### Finding the pressure that gives SiO2 (P3_121) a wanted density

We want the density of SiO2 (P3_121) to come to 2.82 g/cm³, within 0.02 g/cm³, by changing the pressure. Calculations with MACE-MPA-0 in MACE show when it does. Only the settings 0, 3, 6 and 9 GPa are available for runs.

Start with 3 GPa: the result is 2.68 g/cm³. So far the result is too low. We know that pressure raises the density, so we move to 9 GPa and get 2.95 g/cm³. Draw a straight line through the last two results: it hits the target near 6.1 GPa. The nearest setting we can use is 6 GPa, and it gives 2.83 g/cm³. That is close enough to the target of 2.82 g/cm³, and we are done after three runs.